Among 11 crystals that contain gallium, we seek a band gap of 4.9 eV, allowing a deviation of 0.1 eV. Calculations with mBJ in VASP 6.6.1 proceed one candidate at a time. The crystal structures used here come from an earlier relaxation with r2SCAN. The table below gives the known mean atomic mass of each candidate.

\begin{tabular}{lr}
\hline
candidate & mean atomic mass (u) \\
\hline
GaAgSe2 (I-42d) & 83.88 \\
MnGaTe2I (P2/m) & 101.35 \\
AlGaTeSeS (Cc) & 67.07 \\
GaSbTeS2 (Imm2) & 76.64 \\
Ga2CdS4 (spinel) & 54.30 \\
Y2GaIn3N6 (Cm) & 56.34 \\
ScGa3O6 (Cm) & 35.01 \\
Ga2InSb3 (Imm2) & 103.26 \\
Ga3InHg2Se8 (C2) & 96.92 \\
GaInSb2 (P-4m2) & 107.02 \\
Y6ScGaN8 (P2/m) & 47.51 \\
\hline
\end{tabular}

The choice of the next candidate follows a trend seen in earlier results for crystals that contain gallium: a higher mean atomic mass mostly comes with a smaller band gap.

We take Y2GaIn3N6 first and obtain a band gap of 1.9 eV. The value lies below the target. We therefore choose Y6ScGaN8, with a lower mean atomic mass of 47.51 u, and obtain 1.3 eV. Here Y6ScGaN8 departs from the expected trend and moves away from the target, so more than the mean atomic mass matters. The search continues. Since the result falls short of the target, the next candidate has a lower mean atomic mass. We take ScGa3O6 (35.01 u) and find 4.9 eV. After three runs, ScGa3O6 yields 4.9 eV and so meets the target.